At what pressure does the basal-plane Drude plasma energy of Lu (hcp) reach 4.171 eV, within 0.020 eV? Calculations with PBEsol in VASP answer the question. Runs were possible at a fixed set of values, namely 0, 2, 4 and 6 GPa.

The search begins at 0 GPa, which gives 3.716 eV. The first run sat at one end of the range of settings, and its result came out too low. That leaves settings on one side only. The next run, at 4 GPa, gives 4.028 eV. A straight line through the last two runs reaches the target at about 5.8 GPa. The nearest available setting is 6 GPa, which gives 4.183 eV. This meets the target closely enough, and the search ends.